Finding the share of Nb replaced by Ta that gives Rb2KNb3O9 (P3m1) the wanted density

The aim here is to find the share of Nb replaced by Ta at which Rb2KNb3O9 (P3m1) has a density of 5.15 g/cm³, within 0.10 g/cm³. The calculations use r2SCAN in the unnamed plane-wave code. We only have calculations at 0, 33.3, 66.7 and 100 %, so those are the settings to choose from.

The search begins at 33.3 %, with a result of 5.99 g/cm³. This is too high. A single run can't tell us which way to move, so the next run is at 100 %, giving 7.60 g/cm³. The last step went the wrong way, so the next run is on the other side, at 0 %. It gives 5.20 g/cm³. This is close enough to the target of 5.15 g/cm³, and the search ends after three runs.